Target maximum zone-centre phonon frequency without LO shift: a search among crystals of space group Cm that contain nitrogen

Which of 16 crystals of space group Cm that contain nitrogen has a maximum zone-centre phonon frequency without LO shift of 495.0 cm⁻¹, within 30.0 cm⁻¹? The maximum zone-centre phonon frequency without LO shift is calculated for one candidate at a time, with MACE-MPA-0 in MACE.

The following table gives the mean nearest-neighbour distance of each candidate. All values come from earlier calculations.

| candidate | mean nearest-neighbour distance (Å) |
|---|---|
| Al3Ga3PN5 | 1.961 |
| Ta3Nb3CN5 | 2.197 |
| YSc3B2N6 | 1.686 |
| Al2GaIn3N6 | 1.967 |
| Y2ScInN4 | 2.322 |
| Sc2AlGa3N6 | 1.970 |
| Ta5VN3 | 2.114 |
| AlGaInN3 | 1.964 |
| AlGa2In3N6 | 2.012 |
| HfSiN2O | 1.774 |
| YInB2N4 | 1.694 |
| Ta2W3N5 | 2.162 |
| Y2Sc3Al3N8 | 2.074 |
| ZrHf2Ti3N6 | 2.135 |
| ZrHfN2O | 2.136 |
| YAl3Ga2N6 | 1.936 |

Guide for this search: among crystals of space group Cm that contain nitrogen, those with a larger mean nearest-neighbour distance mostly have a lower maximum zone-centre phonon frequency without LO shift. This comes from earlier results.

First: YAl3Ga2N6. Result: 776.2 cm⁻¹.

The result is above the target. Ta5VN3 has a larger mean nearest-neighbour distance (2.114 Å) and is tried next. It gives 557.5 cm⁻¹.

The two latest results on a straight line point to a mean nearest-neighbour distance near 2.165 Å. Of the remaining crystals, Ta2W3N5 is closest, with 2.162 Å. It gives 495.3 cm⁻¹.

Done. Ta2W3N5, with 495.3 cm⁻¹. Total: three runs.